# Screening crystals of space group Cm for a chosen bulk modulus

Target: a bulk modulus of 220.28 GPa (tolerance 4.00 GPa) among 11 crystals of space group Cm. I run PET-OMAD-S in UPET on one candidate after another. Table of volume per atom for the candidates, taken from earlier calculations:

| candidate | volume per atom (Å³) |
|---|---|
| Zr3HfSi8 | 16.2 |
| Si2Sn | 24.3 |
| AlGaIn3N5 | 13.5 |
| Ga4InAs2P3 | 22.1 |
| Ti3Mo3C5 | 10.8 |
| B4Sb2AsP | 15.0 |
| Ge9Pb | 24.4 |
| Zn5Te3Se2 | 25.6 |
| TaNbBi2 | 22.4 |
| Si7GeC2 | 15.7 |
| Si4Ge2SnC3 | 15.1 |

Earlier results for crystals of space group Cm show that those with a larger volume per atom mostly have a lower bulk modulus. I use this to choose the next candidate. I begin with Ge9Pb and get 56.63 GPa. That is below the target. I move to a smaller volume per atom and take Ti3Mo3C5 (10.8 Å³), which gives 221.98 GPa. It matches 220.28 GPa within the tolerance, so this is the crystal I wanted.